**Determination of the share of Ge replaced by Si at which Ge3N4 (I-43d) attains a target Young's modulus**

The share of Ge replaced by Si at which the Young's modulus of Ge3N4 (I-43d) reaches 300.7 GPa, within 6.0 GPa, was sought by calculations at the r2SCAN level with the unnamed plane-wave code. The accessible settings are restricted to 0, 16.7, 50, 83.3 and 100 %, and no runs are possible at any other value.

The search was started at 0 %. The result was 284.5 GPa.

A value below the target was obtained in the first run, which used a setting at one end of the range. The search is therefore continued on the one remaining side, with 16.7 %. The result is 303.0 GPa. The tolerance is met, and the search is concluded with two runs in total.